Searching crystals that contain lithium for a wanted bulk modulus

Here it is shown how one of 8 crystals that contain lithium can be found with a bulk modulus within 4.0 GPa of 139.5 GPa. Each calculation is made with PET-OMat-S+D3(BJ) in UPET and covers a single candidate.

The table below gives the volume per atom for each candidate, as obtained in earlier calculations.

| candidate | volume per atom (Å³) |
|---|---|
| LiYNCl (R3m) | 15.77 |
| LiZnP (half-Heusler) | 14.95 |
| LiGeBSe4 (I-4) | 21.93 |
| LiInBi8Te14 (P2/m) | 32.25 |
| Na3LiGe4 (Pnma) | 22.42 |
| Li2ZrSeO6 (R3) | 9.98 |
| Li2WSnO6 (R3) | 10.60 |
| Li2TiWO6 (R3) | 10.06 |

From earlier results it is known that, for crystals that contain lithium, the bulk modulus is mostly lower when the volume per atom is larger. This rule, which is limited to crystals that contain lithium, is followed here. The calculation is first made for Li2WSnO6, giving 134.8 GPa. The result lies below the target. For this reason Li2ZrSeO6 is taken next, as its volume per atom is smaller (9.98 Å³). A value of 140.4 GPa is obtained. This crystal is therefore the one that was looked for, and the search is complete.